This search targets a mean nearest-neighbour distance of 2.7445 Å, within 0.0009 Å, for SiSn7 (P3m1). The variable is the biaxial strain in the (10-10) plane, and PET-OMAD-S calculations in UPET supply each value. Only the settings -0.75, 0, +0.75 and +1.5 % enter the calculations, so the answer must come from among them.

We begin at 0 % and obtain 2.7346 Å. The value so far is too low. Since stretching a crystal usually moves its atoms apart, the search moves to +1.5 %, which gives 2.7449 Å.

The value now falls within the tolerance, which ends the search after two runs. An interpolation between the runs locates exactly 2.7445 Å near +1.442 %.